The question here: at what biaxial strain in the (001) plane does the density of KLiTe (P4/nmm) reach 3.127 g/cm³, within 0.007 g/cm³? We answer it with PBE calculations in GPAW. In this set of calculations, runs are possible at -2, -1, 0, +1 and +2 % and nowhere in between.

Our first calculation is at 0 %, and it gives 3.167 g/cm³.

The current value is too high. From physics, stretching a crystal usually lowers its density, so the search moves on to +1 %. The result is 3.132 g/cm³.

That meets the target, so we stop after two runs.